## Exercise: searching crystals with the Heusler structure for a wanted Fermi velocity

This example searches among 12 crystals with the Heusler structure. The goal is a Fermi velocity of 2.581 ×10⁵ m/s, within 0.500 ×10⁵ m/s. Each run calculates one candidate with LDA in GPAW.

Each candidate's mean nearest-neighbour distance is known from earlier calculations and is shown in the table.

<table>
<tr><th>candidate</th><th>mean nearest-neighbour distance (Å)</th></tr>
<tr><td>Mg2AgAu</td><td>2.791</td></tr>
<tr><td>MgInAg2</td><td>2.834</td></tr>
<tr><td>ScAlCu2</td><td>2.624</td></tr>
<tr><td>NbCo2Ag</td><td>2.556</td></tr>
<tr><td>MnFe2Si</td><td>2.372</td></tr>
<tr><td>Zn2AgAu</td><td>2.672</td></tr>
<tr><td>Ag2PdSn</td><td>2.792</td></tr>
<tr><td>CrGaCo2</td><td>2.425</td></tr>
<tr><td>ZrInCu2</td><td>2.715</td></tr>
<tr><td>Ti2AlMo</td><td>2.698</td></tr>
<tr><td>AlGaCo2</td><td>2.435</td></tr>
<tr><td>MnCrGe2</td><td>2.516</td></tr>
</table>

To choose, we look at earlier results for crystals with the Heusler structure. There, a higher Fermi velocity mostly goes with a larger mean nearest-neighbour distance. The search begins with MgInAg2, which gives 13.994 ×10⁵ m/s. The value is above the target. The next candidate should have a smaller mean nearest-neighbour distance. We take AlGaCo2, whose mean nearest-neighbour distance is 2.435 Å. The result is 2.866 ×10⁵ m/s. So this is the crystal we wanted. The search took two runs.